### Biaxial strain in the (110) plane and the density of TiN (rock salt)

At which biaxial strain in the (110) plane does the density of TiN (rock salt) equal 5.26 g/cm³, within 0.01 g/cm³? The question is answered by PBE calculations in GPAW 26.7.0. Calculations can be carried out only at the following settings: 0, +1, +2 and +3 %.

The first run, at +2 %, gives 5.20 g/cm³.

At this stage the result was too low. It is known that stretching a crystal usually lowers its density. Accordingly, the search moved to +1 %, where the calculated value was 5.27 g/cm³. This result lies within the tolerance, and the search ended.